## Hf2SnS6 (single layer): control of the mean nearest-neighbour distance by variation of the share of S replaced by O

The aim is to identify the share of S replaced by O for which the mean nearest-neighbour distance of Hf2SnS6 (single layer) equals 2.2200 Å to within 0.0200 Å. This is addressed by calculations with MACE at the MACE-MPA-0+D3(BJ) level. Runs can be carried out at 0, 16.7, 50, 83.3 and 100 % and at no other settings.

The search is started at 0 %, which yields 2.5499 Å.

A value that was too high was obtained at the extreme setting used first, so that only one side of the range was left to be searched. The calculation with 50 % gave 2.2208 Å.

The target value, 2.2200 Å, is thus reached within the tolerance, and the search was stopped.